### Matching a wanted electron affinity within a set of films with (11-20) faces

Which of 12 films with (11-20) faces has an electron affinity of 4.676 eV, within 0.060 eV? We calculate the electron affinity for one candidate at a time, with HSE06 in VASP 6.6.1. The crystal structures were relaxed beforehand with PBE.

The band gap of every candidate is known from earlier calculations. Here they are.

| candidate | crystal structure | film | band gap (eV) |
|---|---|---|---|
| ZnGeN2(11-20) | R3m | 9.7 Å | 1.20 |
| Hg2TeSe(11-20) | P3m1 | 4.6 Å | 2.16 |
| CdGe2Te3(11-20) | – | 13 Å, Cd at the surface | 0.94 |
| Cu3AuSO(11-20) | R3m | 13.1 Å | 2.17 |
| SnPbTe2(11-20) | R-3m | 4.6 Å | 1.39 |
| MgZnO2(11-20) | P3m1 | 8.2 Å | 3.70 |
| In2SbAs(11-20) | R3m | 4.5 Å | 1.89 |
| CrAuS2(11-20) | R-3m | 7.1 Å | 1.35 |
| AlGaPN(11-20) | P3m1 | 5.3 Å | 1.91 |
| Li4SeS(11-20) | R-3m | 4.2 Å | 4.10 |
| GaInSbAs(11-20) | P3m1 | 4.4 Å | 2.20 |
| B2PN(11-20) | P3m1 | 5.8 Å | 1.67 |

We choose the next candidate with a rule from earlier results. For films with (11-20) faces, the electron affinity is mostly smaller when the band gap is larger. The first candidate is Cu3AuSO(11-20). Its electron affinity comes out as 3.777 eV. This lies below the target. So we move to a smaller band gap. ZnGeN2(11-20) has 1.20 eV and gives 4.872 eV. The straight line through the last two results reaches the target at a band gap of about 1.37 eV, and SnPbTe2(11-20) (1.39 eV) is closest among those left. It gives 3.549 eV. A linear estimate through the two most recent results gives a band gap of about 1.23 eV. Of the candidates still available, CrAuS2(11-20) lies nearest at 1.35 eV, and its result is 4.676 eV. The result is close enough to 4.676 eV, and the search stops here.